The task is to find the biaxial strain in the (100) plane at which Ti2VC3 (Immm) has a volume per atom of 9.40 Å³, within 0.01 Å³. Calculations with PET-OMAD-S in UPET 0.3.1 provide the answer. You can run the calculation only at -1, -0.5, 0, +0.5 and +1 %.

The first run, at -1 %, gives 9.34 Å³. The current value is too low. From physics we know that stretching a crystal usually gives it more volume, so -0.5 % is the sensible next choice. It yields 9.41 Å³. The value is within the tolerance, and the search ends after two runs.